The aim is to identify which of 9 crystals of space group Imm2 has a formation energy of -0.1748 eV/atom within 0.0300 eV/atom. Candidates are calculated one after another with MACE-MPA-0 in MACE.

The volume per atom of each candidate, known from earlier calculations, is listed below.

```
candidate       volume per atom (Å³)
Hg2PbTe2Se                    38.792
In3BiAsP                      31.681
Sc4In2BN7                     11.586
MgZn2Hg2S5                    23.336
Ga3SbAsP                      24.559
AlIn2Sb2P                     30.147
GaIn2B2Sb5                    26.895
Ti3Al3CoIr2Ru3                13.969
SrRu2PbO6                     12.710
```

In earlier results for crystals of space group Imm2, the formation energy is mostly higher when the volume per atom is larger. The selection of candidates is based on this. The search starts with MgZn2Hg2S5, which gives -0.6483 eV/atom. A larger volume per atom is sought in the next candidate because the last result lies below the target. This leads to In3BiAsP, with 31.681 Å³, which gives -0.1207 eV/atom. Drawing a straight line through the last two points, the target should sit near a volume per atom of 30.825 Å³. AlIn2Sb2P is nearest among those left, with 30.147 Å³, and comes out at -0.1714 eV/atom. This is within the tolerance around the target of -0.1748 eV/atom, so this crystal is the one sought. The search is ended after three runs.